It was to be found at which share of Cr replaced by V the film height of CrClO (single layer) comes to 5.217 Å, within 0.008 Å. For this, calculations were run with SevenNet-0 in SevenNet 0.13.0. The answer has to be looked for among 0, 25, 50, 75 and 100 %, since runs are possible at these settings only.

First, a run at 0 % was made, giving 5.152 Å. Since the first run already used an extreme setting and its value came out too low, the search could only continue in one direction. The next run was made at 25 %, which gave 5.186 Å. The last two runs, joined by a straight line, reach the target at about 48 %. The run at 50 %, the nearest available setting, gave 5.214 Å. The target of 5.217 Å is met within the tolerance, so no further runs were needed.